# Finding the right biaxial strain in the (100) plane for a chosen mean nearest-neighbour distance in Ca2GeO4 (I4/mmm)

We look for the biaxial strain in the (100) plane that gives Ca2GeO4 (I4/mmm) a mean nearest-neighbour distance of 1.9797 Å, within 0.0010 Å. Each run is an r2SCAN calculation in VASP. Runs were possible at a fixed set of settings only. These were -0.75, 0, +0.75 and +1.5 %.

We start at 0 %. The result is 1.9902 Å. The search tries -0.75 % next and gets 1.9790 Å. The reason for this choice is simple. The value was too high, and stretching a crystal usually moves its atoms apart. That is within the tolerance, and the search ends.